Volume per atom of InP (zinc blende) as a function of strain along [001] under uniaxial stress

The strain along [001] under uniaxial stress is varied until the calculated volume per atom of InP (zinc blende) comes within 0.01 Å³ of 25.95 Å³. All runs use PBEsol in SIESTA. Calculations can be carried out only at the following settings: 0, +0.8, +1.6 and +2.4 %.

The initial run is made at +1.6 % and gives 25.97 Å³. At this stage the result was too high. It is known that stretching a crystal usually gives it more volume. Accordingly, the search moved to +0.8 %, where the calculated value was 25.91 Å³. Between the adjacent settings +0.8 % and +1.6 % the calculated value passes the target of 25.95 Å³, but neither result is within the tolerance. Interpolating linearly gives an estimated setting of about +1.33 %. The closest result obtained is that for +1.6 %, 25.97 Å³.